## Determination of the share of Th replaced by Sc at which ThAs (rock salt) attains a specified volume per atom

The volume per atom of ThAs (rock salt) is to be brought to 26.366 Å³, within 0.200 Å³, by adjusting the share of Th replaced by Sc. Each run is an SCAN calculation in VASP. Results can be obtained at 0, 25, 50, 75 and 100 % and at no other setting.

The first calculation, at 100 %, yields 20.489 Å³. The search began at the end of the range. That first value was too low. So the remaining settings all lie on one side. Next comes 50 %, which gives 24.448 Å³. Linear estimation from the last two runs suggests 26 %. Taking the nearest available setting, 25 %, one obtains 25.839 Å³. The last step went the right way but not far enough, so the next run is at 0 %, further on. It gives 26.870 Å³. Settings 0 % and 25 %, which are neighbours, give results either side of 26.366 Å³, and neither lies within the tolerance, so no setting is found. The closest result is that of 0 %, namely 26.870 Å³. A straight-line estimate puts the target at about 12 %.